The question addressed was at which biaxial strain in the (100) plane the volume per atom of In2Ag (I4/mcm) attains 22.251 Å³, within 0.030 Å³. It was answered by PBEsol calculations performed with GPAW. Runs are available at 0, +1.2, +2.4 and +3.6 % only.

Initially, 0 % was used, and 21.586 Å³ was obtained. So far the result is too low. It is known that stretching a crystal usually gives it more volume. Accordingly, +2.4 % is chosen as the next setting, and 22.077 Å³ is obtained. Drawing a straight line through the last two points yields about +3.3 % for the target. The next run was therefore performed at +3.6 %, giving 22.247 Å³. The tolerance is met, and the search is concluded with three runs in total.